The question here is at which biaxial strain in the (0001) plane the volume per atom of Si3Ge3N8 (P-6) reaches 11.354 Å³, within 0.040 Å³, and calculations with PBEsol in VASP are used to answer it. At our disposal are runs at the settings -2, -1, 0, +1 and +2 % and at no others, and it is within this set that the answer has to be found.

Starting at 0 %, one obtains 11.525 Å³.
It is known that stretching a crystal usually gives it more volume. With the current value too high, this fixes the side on which the search must continue, and the run with -1 % returned 11.348 Å³.
The result falls within the tolerance of the target, and the search is complete after two runs.
An interpolation between the runs places the point of exactly 11.354 Å³ at about -0.97 %.